We look for a crystal among 8 crystals that contain barium whose density of states near the Fermi level is 0.57 states/eV per atom, to within 0.01 states/eV per atom. Each candidate is calculated separately with MS2, using GPAW 26.7.0. The crystal structures had been relaxed with PBEsol before these calculations. Before the search, the mean atomic mass of each candidate is available. The values are these:

\begin{tabular}{lrr}
\hline
candidate & structure & mean atomic mass (u) \\
\hline
Ba2P & R-3m & 101.9 \\
BaPd2P2 & I4/mmm & 82.4 \\
Ba2Hf2P3I3 & P-6m2 & 110.5 \\
BaFe2SbP & I4mm & 80.4 \\
BaPd2As2 & P4/mmm & 100.0 \\
BaPd2As2 & I4/mmm & 100.0 \\
BaFe2AsP & I4mm & 71.0 \\
Ba2Hf2P3Cl3 & P-6m2 & 83.1 \\
\hline
\end{tabular}

Among crystals that contain barium, a higher mean atomic mass mostly goes with a lower density of states near the Fermi level, as earlier results show. We use this to choose which candidate to calculate. The first calculation, for Ba2P, gives 0.53 states/eV per atom. We are below the target and go to a lower mean atomic mass: the calculation for BaPd2As2 (P4/mmm), with a mean atomic mass of 100.0 u, yields 0.35 states/eV per atom. The result for BaPd2As2 (P4/mmm) moved away from the target, against the rule of thumb. So the mean atomic mass is not all that counts. We continue the search. We are below the target and go to a lower mean atomic mass: the calculation for BaFe2SbP, with a mean atomic mass of 80.4 u, yields 0.57 states/eV per atom. Hence this crystal is the one we set out to find, and the search ends.